Crystals that contain oxygen: search by minimum direct gap

Among 10 crystals that contain oxygen, we look for a minimum direct gap of 4.36 eV, within 0.20 eV. One candidate at a time, TASK calculations in VASP give the minimum direct gap. A relaxation with PBEsol provides the crystal structures for these calculations.

The following table gives the mean atomic mass, known in advance, for each candidate.

```
candidate  structure  mean atomic mass (u)
SrO        rock salt                  51.8
MgCd5O6         P31m                  56.9
CdO         wurtzite                  64.2
SrTiO3           R3c                  36.7
TaVO5            P-1                  44.6
SrHfO3          R-3c                  62.8
ZnO         wurtzite                  40.7
Mg2CdO3       I4/mmm                  34.8
BeO        rock salt                  12.5
ZnCd5O6         P31m                  60.3
```

Among crystals that contain oxygen, a higher mean atomic mass mostly goes with a smaller minimum direct gap, according to earlier results. This guides which candidate we try.

We begin with BeO and obtain a minimum direct gap of 10.99 eV.

Since the value is too high, we try TaVO5, which has a higher mean atomic mass (44.6 u). It gives 2.43 eV.

Fitting a straight line to the last two results gives about 37.4 u for the mean atomic mass. The closest candidate left is SrTiO3 (36.7 u), which yields 2.99 eV.

We need a higher result, so we take Mg2CdO3, with a lower mean atomic mass of 34.8 u. The calculation gives 4.24 eV.

This crystal matches the target of 4.36 eV, and the search ends.